I want the biaxial strain in its plane at which WTe2 (single layer) has an electron affinity of 3.56 eV, to within 0.01 eV. To find it, I run PBE calculations in SIESTA. The settings available to me are -1, -0.5, 0, +0.5 and +1 %, and nothing in between.

Starting at 0 %, I get 3.62 eV. This is too high, and one run does not tell me which way to go, so I try −1 %. It gives 3.49 eV. The straight line through the last two runs crosses the target at about −0.46 %. I therefore calculate at −0.5 %, the nearest setting, which yields 3.56 eV. This satisfies the tolerance, so no further run is needed.

For reference, here are all the runs described above, in the order they were carried out.

| strain (%) | electron affinity (eV) |
|---|---|
| 0 | 3.62 |
| −1 | 3.49 |
| −0.5 | 3.56 |